Which pressure gives Ga3InSe2S2 (P3m1) a density of 4.964 g/cm³, within 0.020 g/cm³? Runs with PBE+D3(BJ) in VASP are used to find it. Runs are available only at 0, 1, 2, 3 and 4 GPa.

Run one is at 0 GPa and gives 4.691 g/cm³. So far the result is too low. Because pressure raises the density, the search moved to 2 GPa. That run gave 4.951 g/cm³. No further runs are needed. The tolerance is met.